This search determines the thickness of a film with (100) faces that brings the band gap of CaH2 (Pnma) to 3.133 eV (tolerance 0.006 eV). Each run is a PBE calculation in Quantum ESPRESSO 7.5. Runs are available only at 5.9, 8.9, 11.8 and 14.8 Å.

We begin at 8.9 Å and obtain 3.166 eV.

Since the result lies above the target and the direction of change is not yet known, a second run follows at 11.8 Å: 3.133 eV.

The search is complete after two runs, since this value is within the tolerance.